# Tuning the static permittivity of LiNbS2 (P6_3/mmc) by pressure

The question here concerns LiNbS2 (P6_3/mmc): for what pressure is its static permittivity equal to 14.7, within 0.1? I address it with PBE, as implemented in Quantum ESPRESSO. Calculations are available only at the following settings: 0, 2, 4 and 8 GPa.

The run at 0 GPa, with which I began, gives 15.4. I began at one end of the range of settings, and the result there was too high. All remaining candidates lie on the opposite side, so the second run uses 2 GPa. It gives 15.0. A straight line through the last two runs reaches the target at about 3.5 GPa. The nearest available setting is 4 GPa, and there I obtain 14.7. With this result inside the tolerance, no further runs are needed. The search took three runs.

I summarise the runs of this section in the table below, keeping the order in which they were done.

| pressure (GPa) | static relative permittivity |
|---|---|
| 0 | 15.4 |
| 2 | 15.0 |
| 4 | 14.7 |